Which of 12 crystals of space group P-4m2 has a shear modulus of 9.44 GPa, within 1.00 GPa? The shear modulus is calculated with SevenNet-0 in SevenNet, one candidate at a time. From earlier calculations, the candidates have the following volumes per atom:

| candidate | volume per atom (Å³) |
|---|---|
| GaInAs2 | 26.65 |
| Al2Ga4As3P3 | 22.15 |
| Hg2SeS | 28.93 |
| La2Co3AuSi4 | 16.94 |
| TiSiC2 | 11.72 |
| NbCo3Rh3W | 13.48 |
| Fe2Co3Ni3 | 11.11 |
| GaInP2 | 23.49 |
| Nb5Pt2Mo | 17.33 |
| VCr5Si2 | 11.73 |
| SiGe3 | 22.68 |
| GaBP2 | 15.67 |

Within crystals of space group P-4m2, earlier results indicate that the shear modulus is mostly lower where the volume per atom is larger. This guides which candidate comes next.

Candidate one is GaBP2, at 32.74 GPa.

The value exceeds the target, which points to a larger volume per atom. GaInP2, with 23.49 Å³, gives 28.07 GPa.

This is too high, so the next candidate has a larger volume per atom: Hg2SeS, at 28.93 Å³. It gives 9.54 GPa.

This crystal is the one sought, and the search ends.